The goal is to find, among 9 crystals of space group I4/mmm that contain oxygen, a crystal whose maximum zone-centre phonon frequency without LO shift is 655.3 cm⁻¹ to within 20.0 cm⁻¹. The maximum zone-centre phonon frequency without LO shift was computed with MACE-MPA-0 in MACE, candidate by candidate. From earlier calculations we already know the volume per atom of every candidate:

| candidate | volume per atom (Å³) |
|---|---|
| Lu2HgO4 | 15.40 |
| Ba3Tl2O6 | 19.18 |
| Mg2CrO4 | 10.92 |
| Mg4ZnO5 | 9.77 |
| Ca4TaNbAl2O12 | 11.95 |
| Sc2TeO2 | 16.32 |
| Sr4As2O | 27.89 |
| Ca4Bi2O | 27.40 |
| YAgPt2O4 | 13.52 |

For crystals of space group I4/mmm that contain oxygen, earlier results suggest that those with a larger volume per atom mostly have a lower maximum zone-centre phonon frequency without LO shift. That helps narrow down which candidate to try.

1. First up: Ba3Tl2O6, with a maximum zone-centre phonon frequency without LO shift of 458.8 cm⁻¹.
2. The value falls short, so the search moves to a smaller volume per atom. YAgPt2O4, with 13.52 Å³, comes out at 631.7 cm⁻¹.
3. The linear estimate from the last two results is a volume per atom of about 12.75 Å³. Ca4TaNbAl2O12 comes closest among those left, with 11.95 Å³, and gives 994.1 cm⁻¹.

After three runs, I have to report that the search came up empty. The results and the search rule both point to a volume per atom somewhere between 11.95 Å³ and 13.52 Å³, and there's no untried candidate in that interval. YAgPt2O4's value of 631.7 cm⁻¹ was the nearest we got.